We want to find, among 17 crystals that contain gallium, one with a maximum zone-centre phonon frequency without LO shift of 666.23 cm⁻¹, give or take 20.00 cm⁻¹. I calculate the maximum zone-centre phonon frequency without LO shift with PET-OMat-S in UPET for one candidate after the other.

For reference, these are the volumes per atom of the candidates, known from earlier calculations:

| candidate | structure | volume per atom (Å³) |
|---|---|---|
| GaTlSeS | P4/mmm | 23.591 |
| Ga7Sb4P3 | R3m | 25.977 |
| Ga7Sb4P3 | Imm2 | 25.851 |
| Ga5SbAs2P4 | Cm | 23.107 |
| GaAgTeS | Aem2 | 26.869 |
| Ga2Cu2Te3S | C2 | 25.659 |
| Ga2SbP | P3m1 | 25.361 |
| Ga5BiSb4 | Cm | 30.734 |
| AlGa3BiAs3 | Pm | 26.077 |
| Ga4In4Sb5As3 | Pmm2 | 30.661 |
| Ga3In3Sb2N4 | P3m1 | 18.749 |
| AlGaIn2N4 | Pm | 13.437 |
| Ga2In3As2P3 | R3m | 25.403 |
| AlGa7P8 | P-4m2 | 20.867 |
| Ga2InSbN2 | Imm2 | 17.763 |
| NaGaHg2Se3S | Cm | 28.259 |
| GaCuHg2Se4 | I-4 | 26.355 |

For crystals that contain gallium, earlier results suggest that the volume per atom and the maximum zone-centre phonon frequency without LO shift mostly move in opposite directions: a larger volume per atom tends to mean a lower maximum zone-centre phonon frequency without LO shift. I chose the candidates with this in mind.

The first calculation, for Ga5BiSb4, gave 209.58 cm⁻¹.

Too low, so the search moved to a smaller volume per atom. The next candidate, Ga2InSbN2 with 17.763 Å³, gave 601.27 cm⁻¹.

The result lies below the target. The next candidate was AlGaIn2N4, with a smaller volume per atom of 13.437 Å³, and it gave 676.73 cm⁻¹.

Since that is close enough to 666.23 cm⁻¹, this crystal is the one the search was meant to find, and the search ends after three runs.